**Finding the pressure that gives FePd (P4/mmm) a set density**

Using LAMMPS with MEAM, we change the pressure for FePd (P4/mmm) until its density lies within 0.03 g/cm³ of 10.15 g/cm³. Calculations are limited to the settings 0, 2.5, 5, 7.5 and 10 GPa.

The run at 0 GPa comes first and returns 9.87 g/cm³. The value so far is too low. Since pressure raises the density, the next setting is 2.5 GPa, which gives 10.02 g/cm³.

From a straight line through the last two points, the target lies at about 4.7 GPa. At 5 GPa, the nearest available setting, the run gives 10.17 g/cm³. The result is close enough to 10.15 g/cm³, and the search ends here.